At which share of Se replaced by S does the mean nearest-neighbour distance of ZrHfSnSe6 (single layer) come to 2.543 Å, within 0.004 Å? This is answered with PBEsol in VASP 6.6.1. Values can be obtained at 0, 16.7, 66.7, 83.3 and 100 %, but not in between.

Starting at 83.3 %, the value is 2.531 Å.

The result is too low, but one run cannot show which way to move. A second run at 16.7 % gives 2.608 Å.

A straight line through the last two points crosses the target at about 73 %. The run at 66.7 %, the nearest setting, gives 2.541 Å.

With this, the target is reached. Three runs were needed in total.